Here the question is at what biaxial strain in the (001) plane the mean nearest-neighbour distance of Ga6PN5 (Cm) comes to 2.0197 Å within 0.0009 Å, and it is answered by PBE calculations run in VASP. Only the settings 0, +1, +2 and +3 % were accessible in the calculations.

At +1 %, the initial value is 2.0123 Å.

The value obtained so far is too low. Since stretching a crystal usually moves its atoms apart, the next run uses +3 %, which gives 2.0232 Å.

Next, +2 % is chosen as the available setting nearest to +2.4 %, where a straight line through the last two results meets the target. It gives 2.0196 Å.

With this value inside the tolerance, the search is complete.